We have 11 films that contain strontium to choose from. We want one with a surface energy of 0.552 J/m², give or take 0.020 J/m². Each candidate is calculated in turn with PET-OMAD-S in UPET.

We already know the mean nearest-neighbour distance of each candidate from earlier calculations:

```
candidate         crystal structure    film  mean nearest-neighbour distance (Å)
SrZnCdAs2(11-20)               P3m1   8.6 Å                                2.646
SrCaO4(100)                    I422   4.9 Å                                1.795
BaSrPI(11-20)                   R3m   9.2 Å                                3.038
SrMg2Bi2(11-20)               P-3m1   9.7 Å                                2.979
Sr2ZnWO6(010)                P2_1/c   5.7 Å                                1.936
SrAl2Si2(10-11)               P-3m1   6.5 Å                                2.574
SrIn2As2(11-20)            P6_3/mmc   8.6 Å                                2.692
Sr2Cu6P5(101)                I4/mmm   4.1 Å                                2.348
BaSrZr2O6(100)                I-42m   8.8 Å                                2.130
SrCl2(010)                     Pnnm  16.6 Å                                2.837
SrAu2As2(100)                P4/nmm   6.8 Å                                2.705
```

To choose, we use what earlier results show for films that contain strontium. Those with a larger mean nearest-neighbour distance mostly have a lower surface energy.

1. Our first calculation is for Sr2ZnWO6(010). It gives 0.933 J/m².
2. We are above the target. So we look for a larger mean nearest-neighbour distance. SrAl2Si2(10-11), at 2.574 Å, gives 1.008 J/m².
3. The result for SrAl2Si2(10-11) moved away from the target. That goes against the rule of thumb. So the mean nearest-neighbour distance is not all that counts. The search goes on. We are above the target. So we look for a larger mean nearest-neighbour distance. BaSrPI(11-20), at 3.038 Å, gives 0.546 J/m².

Target met: BaSrPI(11-20) comes out at 0.546 J/m². In total we made three runs.